# ScGeBiTe4 (single layer): matching a target film height by varying the biaxial strain in its plane

We searched for the biaxial strain in its plane that gave ScGeBiTe4 (single layer) a film height of 10.494 Å, within 0.008 Å. The calculations used PBEsol in VASP 6.6.1. We could run the calculations at 0, +0.5, +1 and +1.5 % and at no other settings.

At 0 %, the first run gave 10.603 Å. The first run had used the setting at one end of the range. Its result was too high. Only settings on one side were left. The next was +1 %. It gave 10.494 Å. That fell within the tolerance. No further run was needed.